We search among 8 crystals of space group R-3m that contain silver for one with a density of 6.8 g/cm³. A difference of 0.2 g/cm³ is allowed. Each candidate is calculated in turn with SevenNet-l3i5 in SevenNet. Each candidate's mean atomic mass is known in advance. It is listed below.

\begin{tabular}{lr}
\hline
candidate & mean atomic mass (u) \\
\hline
Al3GaAg4O8 & 44.38 \\
SrAg4Sb2 & 108.95 \\
SrAg4Bi2 & 133.87 \\
SrAg4As2 & 95.56 \\
ScAgF4 & 38.14 \\
Al4CoAg & 45.79 \\
AgPt & 151.48 \\
Li2AgGe & 48.59 \\
\hline
\end{tabular}

The mean atomic mass helps us here. In earlier results for crystals of space group R-3m that contain silver, crystals with a higher mean atomic mass mostly also had a higher density. We begin with Al4CoAg and obtain 4.4 g/cm³. This lies below the target. So we move to a higher mean atomic mass. SrAg4As2 has 95.56 u and gives 7.4 g/cm³. The result is too high. A crystal with a lower mean atomic mass should help. We choose Li2AgGe, at 48.59 u, and get 5.2 g/cm³. This search finds no crystal. The results so far suggest a mean atomic mass between 48.59 u and 95.56 u. The rule of the search suggests the same. But no candidate left to try lies in that range. Of all results, SrAg4As2 came closest, at 7.4 g/cm³.